## Ti7C3N4 (R3m): finding the biaxial strain in the (11-20) plane that gives the wanted mean nearest-neighbour distance

Goal for Ti7C3N4 (R3m): find the biaxial strain in the (11-20) plane that gives a mean nearest-neighbour distance of 2.111 Å, to within 0.002 Å. Runs are done in the unnamed code at the r2SCAN level. We can set up runs at -1.5, -0.75, 0, +0.75 and +1.5 % and at no other setting.

At +0.75 % the result is 2.129 Å. Current value too high. As stretching a crystal usually moves its atoms apart, -0.75 % is the setting to try now. It gives 2.111 Å. Close enough to 2.111 Å. Stopped after two runs.